The task is to find the strain along [1-100] under uniaxial stress giving GaInN2 (P3m1) a density of 6.630 g/cm³, to within 0.004 g/cm³. Runs are done with PBEsol in VASP. Only the settings -1.5, -0.75, 0, +0.75 and +1.5 % are available for runs.

We start at +1.5 % and obtain 6.542 g/cm³. It is known that stretching a crystal usually lowers its density. With the value too low, the next setting is 0 %, and it gives 6.587 g/cm³. A straight line through the last two results meets the target at about -1.43 %, so we run at the nearest available setting, -1.5 %, and get 6.631 g/cm³. The target, 6.630 g/cm³, is met within tolerance. Search complete.